We search 16 crystals that contain selenium for a maximum zone-centre phonon frequency without LO shift of 279.40 cm⁻¹, allowing 10.00 cm⁻¹. The maximum zone-centre phonon frequency without LO shift of each candidate is computed separately with PET-MAD-S 1.6+D3(BJ) in UPET. The following table gives the known mean atomic mass for all candidates.

| candidate | structure | mean atomic mass (u) |
|---|---|---|
| CdSe | wurtzite | 95.7 |
| Sn3Se2S4 | C2/m | 71.4 |
| BaCd2SeC | P3m1 | 90.6 |
| BeCdSeS | R3m | 58.1 |
| GeSnSe3S | P3m1 | 76.7 |
| Al4Te2SeS | P3m1 | 59.3 |
| In2Ag2Te3Se | C2 | 113.4 |
| Mg3Se2S | P3m1 | 43.8 |
| HfPtSe4 | C2/m | 114.9 |
| GaIn3TeSe3 | P3m1 | 97.3 |
| Zn2InCuSe4 | I-42m | 78.1 |
| InSe | P6_3/mmc | 96.9 |
| ZnInAsSe | R3m | 83.5 |
| Zn4Te2SeS | Amm2 | 78.5 |
| GeSnSe3S | Pm | 76.7 |
| Zn2SeS | P-4m2 | 60.4 |

The choice is guided by earlier results for crystals that contain selenium: where the mean atomic mass is higher, the maximum zone-centre phonon frequency without LO shift is mostly lower.

The first candidate is Mg3Se2S, and its maximum zone-centre phonon frequency without LO shift comes out as 373.57 cm⁻¹. Since the value is above the target, we turn to Zn2SeS, with a higher mean atomic mass of 60.4 u. It returns 290.26 cm⁻¹. This is too high, so the next candidate has a higher mean atomic mass: Sn3Se2S4, with 71.4 u. It gives 330.63 cm⁻¹. With Sn3Se2S4, the result moved away from the target despite its mean atomic mass. The mean atomic mass is therefore not all that counts, and we continue. To bring the value down, the next candidate has a higher mean atomic mass. This is Zn4Te2SeS at 78.5 u, giving 279.33 cm⁻¹. That meets the target of 279.40 cm⁻¹ within the tolerance. The search ends here, after four runs.